At which strain along [001] under uniaxial stress does the volume per atom of Mg4ZrTiO8 (C2/m) come to 11.47 Å³, within 0.01 Å³? We determine this with MACE-MPA-0+D3(BJ) in MACE 0.3.16. Only the settings 0, +1.5, +3 and +4.5 % are open to calculation.

The search begins at 0 %, where the result is 11.38 Å³. The value so far is too low. Since stretching a crystal usually gives it more volume, the next run moves to +1.5 %, which gives 11.45 Å³. The last step goes the right way but not far enough, so we continue to +3 % and obtain 11.51 Å³. Since +1.5 % and +3 % are adjacent settings whose results lie on either side of 11.47 Å³, and neither lies within the tolerance, the search stops here. It reports +1.5 % as the closest, with 11.45 Å³, and estimates from a straight line that the target corresponds to about +2.0 %.